**Determination of the pressure that gives SiGe2C (Pmm2) the required lattice parameter b**

The aim is to find the pressure at which the lattice parameter b of SiGe2C (Pmm2) reaches 3.506 Å, within 0.005 Å. This is determined by calculations with PBEsol in VASP. The set of admissible settings is restricted to 0, 2.5, 5 and 7.5 GPa.

The first run, at 0 GPa, gives 3.606 Å. The present value is too high. As pressure usually shortens the lattice parameters, the appropriate next setting is 5 GPa. The calculation at this setting gives 3.534 Å. On a linear estimate from the last two runs, the target lies near 6.9 GPa. The closest setting available is 7.5 GPa, and the result there is 3.504 Å. As this lies within the tolerance, the search terminates here.